The pressure is sought at which TiAl (WC type) has a lattice parameter a of 2.7610 Å, with a tolerance of 0.0060 Å. Calculations with PBEsol in VASP decide the question. The set of permitted settings is restricted to 0, 4, 8 and 12 GPa.

A first calculation at 0 GPa returns 2.8460 Å. The setting 4 GPa is chosen next, since the value so far is too high and pressure usually shortens the lattice parameters. The calculation at 4 GPa gives 2.8092 Å. Assuming a straight line through the last two results, the target lies near 9.2 GPa. The run is made at the closest available setting, 8 GPa, and gives 2.7769 Å. The last step moved in the right direction but not far enough, so the next run is at 12 GPa, further on. It gives 2.7482 Å. No available setting meets the tolerance. The target 2.7610 Å lies between the results for 8 GPa and 12 GPa, which are neighbouring settings, but neither result is close enough. The closer of the two is 12 GPa, with 2.7482 Å. Linear interpolation between the two results reaches the target at about 10.2 GPa.